Goal: find the share of Be replaced by Al that gives BeRh (CsCl type) a mean nearest-neighbour distance of 2.367 Å, to within 0.009 Å. Method: LDA in Quantum ESPRESSO 7.5. The setting is limited to a fixed set. It can take 0, 33.3, 66.7 and 100 %, and nothing in between.

First run: 33.3 %. Result: 2.400 Å. This is too high. One run does not show which way to go. So a second run is made at 66.7 %. It gives 2.470 Å. That moved away from the target. We turn around and try 0 %. The result is 2.367 Å. The tolerance is met, and no further run is needed.